This search targets a lattice parameter a of 5.4191 Å (within 0.0100 Å) for Cu3AsS4 (P-43m), varying the share of S replaced by Se. All runs use HSE06 in the unnamed code. Runs can be performed at 0, 25, 50, 75 and 100 %, but not at any intermediate setting.

Starting at 0 %, we obtain 5.2821 Å. Our first choice was an extreme setting, and its result was too low. All remaining candidates therefore lie on one side, and 25 % comes next, with a result of 5.3524 Å.

A linear estimate from the last two results points to about 49 %, so we run at 50 % and obtain 5.4238 Å. This matches the target of 5.4191 Å within the tolerance, so the search ends.